## Screening crystals that contain tungsten by density of states near the Fermi level

The task is to find, among 12 crystals that contain tungsten, one with a density of states near the Fermi level of 0.744 states/eV per atom within 0.040 states/eV per atom. Candidates are calculated one after another using PBEsol in FLEUR. Each crystal structure was first relaxed with PBE, and the calculations were then performed on the relaxed structures. The mean atomic mass needs no calculation, as it is known for all candidates. It is shown in the table below.

```
candidate   structure  mean atomic mass (u)
TiVW2            P2/m                116.62
VWO4             Cmmm                 49.80
HfWSi2         P4/mmm                104.62
NiW3       Cu3Au type                152.55
ZrWN2          P4/mmm                 75.77
HfTaWC3          Imm2                 96.55
RuWCN            Pmm2                 77.73
TiWPC           P-6m2                 68.67
TiWCN             R3m                 64.43
WSiC2             R3m                 58.99
AuW         CsCl type                190.41
TiNi3Ru3W        Pmm2                 88.87
```

Among crystals that contain tungsten, a higher mean atomic mass has mostly gone with a higher density of states near the Fermi level in earlier results. This helps us decide which candidate to try.

The first candidate is TiNi3Ru3W, whose density of states near the Fermi level comes out at 0.962 states/eV per atom. To bring the value down, we pick a crystal with a lower mean atomic mass: TiWCN, at 64.43 u. This gives 0.340 states/eV per atom. From a straight line through the two most recent results, we need a mean atomic mass of about 80.30 u. RuWCN, with 77.73 u, is the closest of the remaining candidates and gives 0.726 states/eV per atom. This crystal meets the requirement, so no further candidates need to be checked.